**Finding the biaxial strain in the (010) plane at which Al2GaInO6 (Cm) reaches a target density**

Target: a density of 5.18 g/cm³ (tolerance 0.01 g/cm³) for Al2GaInO6 (Cm), to be reached by adjusting the biaxial strain in the (010) plane. Method PBEsol, code VASP. Calculations are limited to -1.5, -0.75, 0, +0.75 and +1.5 %.

Run 1, at 0 %: 5.12 g/cm³. The result so far is too low, and stretching a crystal usually lowers its density. This points to −1.5 %. Result: 5.23 g/cm³. A linear estimate from the last two runs puts the target near −0.82 %. The next run is at −0.75 %, the closest setting available, and gives 5.18 g/cm³. This matches the target within tolerance. Three runs in total.